Calculations with PBE+U in SIESTA were used to find at which biaxial strain in the (001) plane the band gap of HfTiPb2O6 (Fm-3m) came to 2.435 eV, within 0.010 eV. Calculations could be carried out only at 0, +0.75, +1.5 and +2.25 %.

The search began at +2.25 %, where the calculation gave 2.244 eV. At the outermost setting, the first run had returned a value below the target. The search continued on the one remaining side with +1.5 %, which gave 2.336 eV. From the last two runs, a linear estimate placed the target at roughly +0.69 %. The nearest setting available was +0.75 %, which gave 2.431 eV. With this value inside the tolerance, the search was complete after three runs.